Finding the strain along [010] under uniaxial stress that gives Fe2NiPt (Pmmm) a chosen mean nearest-neighbour distance

Our task is to find the strain along [010] under uniaxial stress that brings the mean nearest-neighbour distance of Fe2NiPt (Pmmm) to 2.503 Å, within 0.001 Å. Each trial is a calculation with EAM, run in LAMMPS. Only a fixed set of settings can be run: -1.2, 0, +1.2 and +2.4 %.

At 0 %, the starting point, the value comes out as 2.497 Å. We are below the target so far. To learn which way to go, we calculate at +2.4 % as well, which gives 2.487 Å.

A straight line through the last two runs reaches the target at about −1.4 %. The nearest available setting is −1.2 %, which gives 2.503 Å. This is within the tolerance of the target, so the search ends after three runs.